The question considered here is which of 11 crystals that contain copper has a basal-plane product of resistivity and mean free path of 9.552 ×10⁻¹⁶ Ω m², within 0.200 ×10⁻¹⁶ Ω m². The basal-plane product of resistivity and mean free path is calculated for one candidate at a time with r2SCAN in the unnamed code. The table below gives, for each candidate, the volume per atom obtained in earlier calculations.

```
candidate,structure,volume per atom (Å³)
Cu2AgPt,I-4m2,13.958
In4CuAu,P4/mmm,22.207
SrCu2Ge2,I4/mmm,18.422
Al2Cu,P4/mmm,15.879
Cu2Mo,P6/mmm,12.767
CuPt3,P4/mmm,14.377
Cu3Pt2,P-3m1,14.991
InCuPd2,I4/mmm,15.223
CuPd2Sb,P3m1,16.970
InCuPd2,P-6m2,15.969
Cu3Sn,I4/mmm,13.994
```

The selection is guided by a trend found earlier for crystals that contain copper: those with a larger volume per atom tend to have a larger basal-plane product of resistivity and mean free path.

The search begins with SrCu2Ge2. Its basal-plane product of resistivity and mean free path is calculated to be 14.806 ×10⁻¹⁶ Ω m². This is too high, so a crystal with a smaller volume per atom is taken next: InCuPd2 (I4/mmm), whose volume per atom is 15.223 Å³. It gives 14.181 ×10⁻¹⁶ Ω m². A smaller volume per atom is called for, as the last value was too high. For Cu2Mo, with a volume per atom of 12.767 Å³, the calculation gives 9.635 ×10⁻¹⁶ Ω m². Since this result is within the tolerance, the crystal in question is the one looked for.